PBE calculations in the unnamed plane-wave code are used to find the pressure at which the band gap of AlN (wurtzite) equals 4.13 eV to within 0.02 eV. Runs are available at -2, -1, 0, 0.9, 2.1, 4.5, 9, 15, 22.5 and 30 GPa and at no other settings.

A first calculation at 0 GPa returns 4.03 eV. This is too low. With a single run we cannot tell which direction to move, so a second run is made at 2.1 GPa. It gives 4.12 eV. This is within the tolerance, so the search is complete.